The aim is to find the strain along [0001] under uniaxial stress that gives PdTe (NiAs type) a c-axis phonon-limited resistivity at 300 K of 16.17 μΩ cm, to within 0.04 μΩ cm. We run calculations with PBEsol in the unnamed code to find it. Only the following settings are possible for the runs: -3.6, -2.4, -1.2 and 0 %.

The first run is at 0 %. It gives 16.86 μΩ cm.

The search started at one end of the range, and the result was too high. That leaves only the settings on one side. I chose −2.4 % for the next run. The result was 16.15 μΩ cm.

This result is within the tolerance. The search took two runs in total.

By interpolation between the runs, the exact target of 16.17 μΩ cm lies at about −2.33 %.